## In4Se3S (P3m1): steering its band gap with the biaxial strain in the (0001) plane

The task is to find the biaxial strain in the (0001) plane at which In4Se3S (P3m1) has a band gap of 1.24 eV, within 0.03 eV. Calculations with HSE06@PBE, run in GPAW, provide the answer. Before these calculations, the crystal structures were relaxed with PBE+D3(BJ). The available runs cover -1.5, -0.75, 0, +0.75 and +1.5 % and nothing in between.

At 0 %, the first calculation yields 1.11 eV. The result lies below the target, and one run cannot tell whether to raise or lower the setting. A second run at +1.5 % probes this and gives 0.80 eV.

The last two results, joined by a straight line, suggest about -0.63 %. At -0.75 %, the nearest setting on offer, the value is 1.26 eV. That meets the target: at -0.75 %, the value is 1.26 eV, after three runs in all.